Identification of a crystal with a given band gap among crystals of space group P2_1/c

The aim was to identify, among 14 crystals of space group P2_1/c, a crystal whose band gap equals 4.44 eV to within 0.20 eV. Calculations at the LDA level were run with the unnamed code for one candidate at a time. Known values of the mean atomic mass for the candidates are listed as follows.

| candidate | mean atomic mass (u) |
|---|---|
| NbON | 41 |
| BH3 | 3 |
| VF4 | 25 |
| WO3 | 58 |
| ScOF | 27 |
| TiO2 | 27 |
| Se | 79 |
| PdCl2 | 59 |
| As2O3 | 40 |
| BHO2 | 11 |
| H6C2SO | 8 |
| LiNbO3 | 30 |
| TlAsS2 | 86 |
| SnBr4 | 88 |

In earlier results for crystals of space group P2_1/c, candidates with a higher mean atomic mass mostly showed a smaller band gap. The search is directed accordingly. The calculations began with As2O3, whose band gap came out as 3.18 eV. Since the last result was too low, a candidate with a lower mean atomic mass was taken. For VF4 (25 u), 0.13 eV was obtained. For VF4, the deviation from the target increased, in contradiction to the rule of thumb. Factors other than the mean atomic mass must contribute, and further candidates were considered. A result below the target was obtained, so BH3 was selected, having a lower mean atomic mass of 3 u. The calculation gave 4.54 eV. The target of 4.44 eV is thus met within the tolerance, and the search is concluded after three runs.